The search covers 13 crystals that contain scandium and looks for a band gap of 5.2 eV, allowing 0.1 eV. Candidates are calculated singly with r2SCAN, using GPAW. The geometries entering the workflow had already been relaxed using PBE, not the method of the property calculations.

Each candidate's mean atomic mass is already known and serves as a guide. The values are listed below.

\begin{tabular}{lrr}
\hline
candidate & structure & mean atomic mass (u) \\
\hline
ScGaCu2O4 & P2/m & 38.2 \\
Sc2GeTe3Se & Imm2 & 89.2 \\
ScAlInBiO6 & R3 & 49.2 \\
ScInGe2O7 & C2 & 37.9 \\
ScFeO3 & R32 & 29.8 \\
Sc2CuAg & Heusler & 65.3 \\
ScGaN2 & Cm & 35.7 \\
ScMn2BiO6 & R3 & 46.0 \\
Sc3InC & Pm-3m & 52.3 \\
ScAlIn2N4 & Cm & 44.7 \\
Sc2GeSe2S2 & Imm2 & 54.9 \\
Sc2Zn2P2C & P-6m2 & 42.1 \\
ScAlO3 & R3c & 24.0 \\
\hline
\end{tabular}

For crystals that contain scandium, a higher mean atomic mass has mostly been found together with a smaller band gap in earlier results. The search uses this to decide which candidate to calculate next. The first calculation, for Sc2Zn2P2C, yields 0.0 eV. With the last result too low, ScAlO3 is chosen next for its lower mean atomic mass of 24.0 u. Its calculation gives 5.2 eV. With this value the crystal meets the requirement, and no further candidates need to be calculated.